Which of 14 crystals of three elements has a formation energy of −0.564 eV/atom, within 0.100 eV/atom? The formation energy is calculated one candidate at a time with HSE06 in the unnamed code. For each candidate, the mean nearest-neighbour distance from earlier calculations is shown in the table.

| candidate | mean nearest-neighbour distance (Å) |
|---|---|
| PdIrGe2 (Pmc2_1) | 2.463 |
| CsSrBr3 (Pnma) | 3.159 |
| LuWO4 (Cmmm) | 1.985 |
| CuBSe2 (I-42d) | 2.161 |
| LaNbO4 (C2/c) | 1.961 |
| Ta3MoN4 (P-6m2) | 2.201 |
| Ba2CuO3 (Immm) | 2.194 |
| La2MoO2 (I4/mmm) | 2.646 |
| Ga2SiS (I-42d) | 2.400 |
| SrGeF6 (Fm-3m) | 1.875 |
| NbW4Mo (C2/m) | 2.738 |
| SrRhGe3 (I4mm) | 2.599 |
| NiRuGe (P4/nmm) | 2.399 |
| NbWMo2 (F-43m) | 2.750 |

In earlier results for crystals of three elements, mean nearest-neighbour distance and formation energy mostly rise together. We pick candidates with this in mind.

The first candidate is LuWO4. Its formation energy comes out at −2.603 eV/atom.

To bring the value up, a crystal with a larger mean nearest-neighbour distance is chosen. This is SrRhGe3 (2.599 Å), which gives −0.635 eV/atom.

This is the crystal sought. The search ends after two runs.